### Target elastic constant C12: a search across crystals that contain gallium

Which of 11 crystals that contain gallium has an elastic constant C12 of 173.23 GPa, within 4.00 GPa? To answer this, I calculated the elastic constant C12 of one candidate after another with PBEsol in the unnamed plane-wave code. Each candidate's volume per atom was already available from earlier calculations. I list them here.

```
candidate   structure  volume per atom (Å³)
Mg2GaAgS4       I-42m                 21.74
Sc4GaPt3         R-3m                 17.60
Ga3AlN4          P3m1                 11.15
GaInCu2O4       P-3m1                 12.25
Ga3AlAs4        P-4m2                 22.71
ScAl2GaO6          R3                  9.57
Ga3InN4          P3m1                 12.36
Al4GaCo5       P4/mmm                 11.28
AlGaO3            R32                  9.13
Al2GaIn2N5        R3m                 12.59
Sc2AlGaO6       P-6m2                 10.64
```

Earlier results for crystals that contain gallium show that those with a larger volume per atom mostly have a lower elastic constant C12. I used this to guide the choice of the next candidate.

The elastic constant C12 of Sc2AlGaO6, the first candidate, is 152.66 GPa. The value is below the target. Moving to a smaller volume per atom, I calculated AlGaO3, whose volume per atom is 9.13 Å³, and found 170.54 GPa. This crystal is therefore the one I was looking for.